Target volume per atom among crystals of three elements

It is to be determined which of 14 crystals of three elements reaches a volume per atom of 16.9 Å³, with a tolerance of 0.5 Å³. The calculations are run one candidate at a time in VASP, with PBE. The table below gives the known mean atomic mass of every candidate.

| candidate | structure | mean atomic mass (u) |
|---|---|---|
| Hf2TaN2 | P-3m1 | 113 |
| Al2BSe | P-3m1 | 36 |
| Bi2Te2O | P2_1 | 138 |
| Ga3AlAs4 | P1 | 67 |
| LiSiP | P-6m2 | 22 |
| BiAsS | P6_3/mmc | 105 |
| In3B2As | P-6m2 | 74 |
| ZrTi3C4 | Pmmm | 35 |
| LaAgS2 | P4/mmm | 78 |
| HgPt3Ru | P4mm | 177 |
| SrTi2O4 | R-3m | 35 |
| YSc2Pt2 | I4/mmm | 114 |
| GaIn2N | P4/mmm | 78 |
| Ga4SbP3 | P-43m | 62 |

The candidates were chosen with the help of a trend seen in earlier results for crystals of three elements: where the mean atomic mass is higher, the volume per atom is mostly larger as well.

For LaAgS2, the first candidate, a volume per atom of 23.9 Å³ is calculated.

Too high a value is found, so the search moves to a lower mean atomic mass. For LiSiP, with 22 u, 17.1 Å³ is obtained.

This crystal matches the target of 16.9 Å³ within the tolerance and is taken as the result of the search.